At which biaxial strain in the (100) plane does ZnCu2GeTe4 (I-42m) have a density of 5.800 g/cm³, to within 0.007 g/cm³? We address this with PBE+D3(BJ) calculations in CP2K 2026.2. The set of possible settings was limited to -1, 0, +1 and +2 %.

A first calculation at 0 % returns 5.890 g/cm³.

The result so far is too high. It is known that stretching a crystal usually lowers its density. The next run therefore uses +1 %. It gives 5.845 g/cm³.

The last two runs suggest, on a straight line, a setting of about +2.0 %. The closest available choice is +2 %, which gives 5.801 g/cm³.

This value meets the target of 5.800 g/cm³ within the tolerance. The search is complete.

Each run mentioned so far appears in the table below. Rows follow the order in which the runs were made.

| strain (%) | density (g/cm³) |
|---|---|
| 0 | 5.890 |
| 1 | 5.845 |
| 2 | 5.801 |